Adjusting biaxial strain in the (001) plane to reach a target minimum direct gap in Zr3HfO8 (P-42m)

For Zr3HfO8 (P-42m), the biaxial strain in the (001) plane is sought at which the minimum direct gap equals 4.86 eV to within 0.03 eV. The calculations employ SCAN and were run in VASP. The structures used here were relaxed beforehand with PBEsol. Calculations can be carried out only at the following settings: -1, 0, +1 and +2 %.

The initial run was made at 0 % and produced 4.77 eV. As the value is too low and the direction of the dependence is not yet known, a second run followed at +2 %, with the result 4.33 eV.

The last step went in the wrong direction, so the next run was made on the other side, at -1 %. It gave 4.84 eV. The search is therefore complete, having required three runs in total.

For reference, all runs reported so far are summarised in the table below, in order of execution.

\begin{tabular}{lr}
\hline
strain (\%) & minimum direct gap (eV) \\
\hline
0 & 4.77 \\
2 & 4.33 \\
-1 & 4.84 \\
\hline
\end{tabular}